Our question: at what biaxial strain in the (0001) plane does the maximum zone-centre phonon frequency without LO shift of Rb2PtC2 (P-3m1) reach 1785.9 cm⁻¹, within 0.9 cm⁻¹? We answer it with PBEsol calculations in VASP. We can only run the calculation at a fixed set of settings. These are -1.5, 0, +1.5 and +3 %.

The first run is at 0 %. It gives 1791.1 cm⁻¹. The value is above the target. With a single point we cannot yet see the direction. We try -1.5 %. The result is 1797.0 cm⁻¹. A linear estimate from the last two runs puts the target near +1.3 %. We take the closest setting we have, +1.5 %. The result is 1785.3 cm⁻¹. That is within the tolerance, so the search ends.